For TaSiSnC (Pmm2), I searched for the pressure that gives a mean nearest-neighbour distance of 2.1209 Å, within 0.0030 Å. The runs used PBE in VASP. The settings available to me are 0, 5, 10 and 20 GPa, and nothing in between.

At 5 GPa, the first result is 2.1272 Å. The current value is too high. The relevant fact here is that pressure usually brings the atoms closer together. Following it, the next setting is 10 GPa. That run gives 2.1109 Å. No setting meets the tolerance. 5 GPa and 10 GPa are neighbours, and the target of 2.1209 Å falls between their results. Both miss it by too much. The nearest is 5 GPa at 2.1272 Å. Interpolating linearly, the target would be reached near 6.9 GPa.